A crystal with a set electron affinity, sought among films with (11-20) faces

Which of 12 films with (11-20) faces has an electron affinity of 4.540 eV, within 0.070 eV? Candidates are calculated one after another with optB86b-vdW, run in VASP. Relaxation of the structures was done earlier, with PBE, a different method.

Earlier calculations give the following values of band gap for the candidates.

```
candidate,crystal structure,film,band gap (eV)
Al2InAs3(11-20),P3m1,8.3 Å,1.21
La2SO2(11-20),P-3m1,4.1 Å,2.62
LaTiTaO6(11-20),P312,10.5 Å,2.82
ScAlAs2(11-20),R-3m,3.8 Å,0.91
Ge3Sn(11-20),R3m,"8.5 Å, H-capped",0.60
MgAlInO4(11-20),R3m,8.3 Å,1.74
AlBN2(11-20),P3m1,8.6 Å,2.60
Ga2SbAs(11-20),P3m1,8.4 Å,1.03
Al2InN3(11-20),P3m1,9.8 Å,1.10
ZnBeO2(11-20),P3m1,8.9 Å,2.38
Si2GeC(11-20),P3m1,3.5 Å,0.15
InN(11-20),wurtzite,9.0 Å,0.35
```

Among films with (11-20) faces, a larger band gap has mostly gone with a smaller electron affinity in earlier results. The choice is guided by this. The search starts with ScAlAs2(11-20), for which an electron affinity of 4.074 eV is obtained. Below target, so the next candidate has a smaller band gap: Si2GeC(11-20) at 0.15 eV, giving 4.496 eV. The crystal sought has been found.